# Finding the pressure that sets the lattice parameter c of TiSi2GeO8 (P-1)

Which pressure gives TiSi2GeO8 (P-1) a lattice parameter c of 5.126 Å, within 0.006 Å? Runs with PBEsol in CP2K 2026.2 are used to find it. Runs are available only at 0, 4, 8, 12 and 16 GPa.

The first run, at 0 GPa, gives 5.190 Å. So far the result is too high. Because pressure usually shortens the lattice parameters, the search moved to 8 GPa. That run gave 5.130 Å. No further runs are needed. The tolerance is met.